The aim is to establish, by LDA calculations in CP2K, the strain along [0001] under uniaxial stress at which the uniaxial stress of ZrCu2P2 (P-3m1) equals 4.936 GPa to within 0.500 GPa. For this study, calculations are possible at -2.4, -1.2, +1.2 and +2.4 % and at no other setting.

Starting at +1.2 %, the value obtained is 2.417 GPa. Because more stretching needs more tensile stress, a value that is too low points towards +2.4 %. That setting is run next and yields 4.709 GPa. That lies within tolerance, and no further runs are needed.